### Screening of crystals that contain tantalum for a target formation energy

A formation energy of -0.946 eV/atom, to within 0.080 eV/atom, is sought among 9 crystals that contain tantalum. One candidate at a time is calculated with PBE in VASP.

The mean nearest-neighbour distance of each candidate is known from earlier calculations and is listed in the following table.

| candidate | mean nearest-neighbour distance (Å) |
|---|---|
| LiTa2HO6 (R3) | 1.78 |
| Zr3TaSi2Ge2 (Pm) | 2.63 |
| TaNbAl2Pb4O12 (I4/mmm) | 2.11 |
| Ta2Zn2O7 (C2/m) | 1.90 |
| TaNb2CN2 (P3m1) | 2.23 |
| TaNb4CN4 (P-6m2) | 2.23 |
| Ta2V3Si (P6_3/mmc) | 2.60 |
| ZrTa3C4 (Pmm2) | 2.27 |
| Ba3Zr2TaO9 (P4/mmm) | 2.26 |

In earlier results for crystals that contain tantalum, the mean nearest-neighbour distance and the formation energy mostly rise together: a larger mean nearest-neighbour distance is accompanied by a higher formation energy. The choice of candidates follows this trend.

A first calculation is made for TaNbAl2Pb4O12, giving -2.180 eV/atom. The value falls short of the target. Next, Ta2V3Si is chosen for its larger mean nearest-neighbour distance (2.60 Å), and -0.340 eV/atom is obtained. The value exceeds the target. Next, ZrTa3C4 is chosen for its smaller mean nearest-neighbour distance (2.27 Å), and -0.197 eV/atom is obtained. Contrary to the rule of thumb, the result for ZrTa3C4 moved away from the target. The mean nearest-neighbour distance is therefore not a sufficient guide, and the search is continued. As the value lies above the target, TaNb2CN2 is selected, having a smaller mean nearest-neighbour distance of 2.23 Å. It gives -0.885 eV/atom. This is the crystal that was sought, and the search ends after four runs.